This section reports on a search for the biaxial strain in the (001) plane at which GaAlP2 (P-4m2) attains an in-plane stress of 0.69 GPa, with a tolerance of 0.10 GPa. All runs use PBE in VASP. It should be noted that results can be obtained only at -1, -0.5, +0.5 and +1 %.

The initial run was made at +1 % and produced 1.26 GPa. Because more stretching needs more tensile stress, a value that is too high indicates which side of the range to pursue. The run at -0.5 % was chosen on that basis and yields -0.68 GPa. On a straight-line estimate through the last two results, the target lies at about +0.56 %. The next run was therefore made at +0.5 %, the nearest possible setting, and gave 0.64 GPa. This lies within the tolerance of the target, and the search is concluded after three runs.